# Shear strain between [11-20] and [1-100] required for a target mean nearest-neighbour distance in GaAlN2 (R3m)

The shear strain between [11-20] and [1-100] that brings the mean nearest-neighbour distance of GaAlN2 (R3m) to 1.9078 Å ± 0.0007 Å is sought, using SevenNet-0 in SevenNet. Permitted settings for the runs are 0, +2.25, +4.5 and +6.75 %. Intermediate values are not available.

The search begins at 0 %, with a result of 1.9223 Å. The first run already used a setting at the end of the range, and its value came out too high. That leaves only the settings on one side of it, so the next run uses +4.5 %. It gives 1.9133 Å. A linear estimate from the last two runs puts the target at about +7.3 %. The run at +6.75 %, the closest setting, gives 1.9079 Å. That meets the target within the tolerance. The search stops here after three runs.